Search among crystals that contain germanium for a target density

Among 10 crystals that contain germanium, we looked for a density of 2.9 g/cm³ to within 0.5 g/cm³, calculating one candidate at a time with PET-OMat-S in UPET 0.3.1. For each candidate, the mean atomic mass was known beforehand:

```
candidate,structure,mean atomic mass (u)
LaCoCuGe2,I-4m2,81.33
AuPd2Ge,Heusler,120.61
Zr3Ti2Ge3,P6_3/mcm,73.41
SiGeSnN4,P2_1/m,39.35
KNaGeAs2,Ima2,56.91
Pt6SiGe2,P-6,149.31
Ti4Al3Si4Ge,C2,38.12
CdRe6GeC2,P4/mmm,132.63
Ge2Sn2TeSe3,Cm,93.40
Mg6SiGeSn,Imm2,40.58
```

Earlier results for crystals that contain germanium showed that those with a higher mean atomic mass mostly have a higher density. This guided the choice of candidates.

For Ge2Sn2TeSe3, the first candidate, the result was 5.5 g/cm³.

The value was above the target. We moved to a lower mean atomic mass and took Zr3Ti2Ge3 (73.41 u), which gave 6.7 g/cm³.

The result of Zr3Ti2Ge3 moved away from the target despite its mean atomic mass, so the rule of thumb did not hold here. We continued. Since the result was too high, we chose Mg6SiGeSn, with a lower mean atomic mass (40.58 u). Its result was 2.9 g/cm³.

It was within the tolerance, so this crystal was the one sought and the search stopped.